We searched 8 crystals of space group I4/mmm that contain silicon for one with a density of states near the Fermi level of 0.472 states/eV per atom (within 0.010 states/eV per atom). Candidates were calculated one after another with r2SCAN+rVV10 in VASP 6.6.1. The structures used here had been relaxed beforehand with PBEsol.

The mean atomic mass was already known for every candidate and is listed below.

| candidate | mean atomic mass (u) |
|---|---|
| YCo2Si2 | 53 |
| ZrCo2Si2 | 53 |
| GdOs2Si2 | 119 |
| CoNi2Si6 | 38 |
| LaCu2Si2 | 64 |
| GdRu2Si2 | 83 |
| GdNi2Si2 | 66 |
| LuOs2Si2 | 122 |

Among crystals of space group I4/mmm that contain silicon, a higher mean atomic mass had mostly gone with a higher density of states near the Fermi level in earlier results, and we chose candidates accordingly. We started with CoNi2Si6, which gave 0.136 states/eV per atom. Since the result was too low, we chose LuOs2Si2, with a higher mean atomic mass (122 u). Its result was 0.562 states/eV per atom. The value was above the target. We moved to a lower mean atomic mass and took GdOs2Si2 (119 u), which gave 0.548 states/eV per atom. Too high. The next candidate, GdRu2Si2, had a lower mean atomic mass of 83 u and came out at 0.473 states/eV per atom. That matched the target of 0.472 states/eV per atom, and no further crystals were checked.